## Finding a target change in volume per atom among point defects in crystals that contain titanium

In this exercise I search 9 point defects in crystals that contain titanium for a change in volume per atom of 18.5 %, within 0.5 %, calculating one candidate at a time with WC in GPAW. From earlier calculations I already know the distance to the site's neighbours of every candidate:

```
candidate   crystal structure   defect  mean distance to neighbours (Å)
HfTiN2                 P4/mmm    25% P                            2.346
Ti2AlN               P6_3/mmc   25% Pb                            3.074
TiNbN2                   Pmm2    25% C                            2.198
TiNiSi2                P4/mmm   25% Pd                            2.697
Ti2CN                    R-3m    25% O                            2.178
TiSi2O6                  C222  16.7% F                            1.773
TiTaSi2Ge2                 C2   25% In                            2.838
Zr2HfTiN4                Cmmm    25% C                            2.233
TiTa3W2N6                P3m1  16.7% P                            2.437
```

For point defects in crystals that contain titanium, a larger distance to the site's neighbours has mostly gone with a larger change in volume per atom in earlier results, and this guides my choice. Starting with TiNbN2 with 25% C, I find 2.0 %. Too low. The next candidate should have a larger distance to the site's neighbours, so I pick TiTaSi2Ge2 with 25% In (2.838 Å), which gives 5.2 %. This is too low, so I take a crystal with a larger distance to the site's neighbours next: Ti2AlN with 25% Pb, whose distance to the site's neighbours is 3.074 Å. It gives 18.8 %. So this crystal is the one I wanted, and I stop here.